# Searching for a wanted maximum zone-centre phonon frequency without LO shift across crystals of space group P3m1

Our goal is a crystal with a maximum zone-centre phonon frequency without LO shift of 691.84 cm⁻¹, within 20.00 cm⁻¹, chosen from 11 crystals of space group P3m1. The calculations use PET-OMat-S in UPET, and we run them for one candidate at a time.

The table below lists the mean nearest-neighbour distance of each candidate, known from earlier calculations.

```
candidate  mean nearest-neighbour distance (Å)
Hg6TeS5                                  2.609
InCoNi                                   2.569
HfWB                                     2.243
Ta2W3MoN6                                1.989
Cu6TeS5                                  2.271
AlGa2As3                                 2.486
Sc2CS                                    2.214
MgCd2CuS4                                2.444
Al2InBAs4                                2.371
In2Cu3Ag                                 2.652
NiSnN2                                   2.021
```

Let us use what is already known about crystals of space group P3m1. For these crystals, earlier results show that a larger mean nearest-neighbour distance mostly comes with a lower maximum zone-centre phonon frequency without LO shift, and this helps us decide which candidate to try.

The first candidate is AlGa2As3. Its maximum zone-centre phonon frequency without LO shift comes out as 352.25 cm⁻¹.

Too low, so next comes NiSnN2 with a smaller mean nearest-neighbour distance of 2.021 Å, giving 522.27 cm⁻¹.

Since the value is too low, a crystal with a smaller mean nearest-neighbour distance is chosen next. This is Ta2W3MoN6, with 1.989 Å, and it gives 692.79 cm⁻¹.

That is within the tolerance, which means we have found the crystal we wanted.